Target: a strain normal to the plane of 3.6 % (tolerance 0.3 %) for HfPtSi2 (Pmn2_1), adjusted through the biaxial strain in the (100) plane. Method: PBE, VASP. The computed settings are restricted to -3, -1.5, +1.5 and +3 %.

Starting at -1.5 %, the calculation gives 1.7 %.

The value obtained so far is too low, and a crystal that is stretched in a plane usually gets thinner across it. The search therefore moved to -3 %, where the result is 3.6 %. The deviation from the target of 3.6 % is within the tolerance, and the search ends after two runs.